Goal: a volume per atom of 25.256 Å³ for Sr2AsF (P4/mmm), within 0.060 Å³, by adjusting the biaxial strain in the (001) plane. Calculations: SevenNet-l3i5, SevenNet. The only settings available for runs are -3, -2, -1 and 0 %.

I began with 0 % and got 26.527 Å³. The result so far is too high. Since stretching a crystal usually gives it more volume, I moved to −1 %, which gives 26.109 Å³. By a straight line through the two latest results the target lies at about −3.0 %. At −3 %, the closest available, I get 25.284 Å³. The target of 25.256 Å³ is met within the tolerance, and the search stops.